The question in this section is which of 11 crystals of three elements has a formation energy of -0.866 eV/atom, to within 0.100 eV/atom. The formation energy was calculated one candidate at a time with SevenNet-l3i5+D3(BJ) in SevenNet 0.13.0. Values of the volume per atom from earlier calculations are available for all the candidates and are listed in the table.

```
candidate  structure  volume per atom (Å³)
ZrSi3O8         C2/m                 9.050
Al2GaSb3          Cc                28.770
MgGeO3          Cmcm                 9.190
GaIn5Se6          Cm                28.879
Al5As3P2         R3m                21.608
ScAgO2          R-3m                13.848
ScAl3N4           Cm                11.305
MgCdTe2        I-42d                33.807
LuScO3           R3m                13.062
ScNbO4          Cmmm                12.105
GaInSb2         P3m1                31.678
```

Previous results indicate that, for crystals of three elements, those with a larger volume per atom tend to have a higher formation energy as well. I used this to select the candidates.

The first candidate is Al2GaSb3, and its formation energy comes out as -0.087 eV/atom.

The value is above the target, so the next candidate has a smaller volume per atom. This is ScAgO2 (13.848 Å³), which gives -2.316 eV/atom.

A linear estimate based on the last two results suggests a volume per atom of about 23.555 Å³. Of the remaining crystals, Al5As3P2 (21.608 Å³) lies nearest to this, and its result is -0.502 eV/atom.

The search therefore ended without a match. On the basis of the results so far and the rule guiding the search, the crystal being sought should have a volume per atom between 13.848 Å³ and 21.608 Å³, yet none of the untried candidates falls within that range. The closest result was that of Al5As3P2, at -0.502 eV/atom.